Volume per atom of ScInAsI (P-6m2) as a function of pressure

At what pressure does the volume per atom of ScInAsI (P-6m2) come to 28.68 Å³, to within 0.10 Å³? I looked for it with vdW-DF-C09, run in SIESTA. The settings available to me are 0, 1, 2 and 3 GPa, and nothing in between.

At 3 GPa, the first result is 27.93 Å³.
Right now the value is too low. Since pressure lowers the volume per atom, I moved to 2 GPa. The value there is 28.67 Å³.
That is within the tolerance, so the search stops here.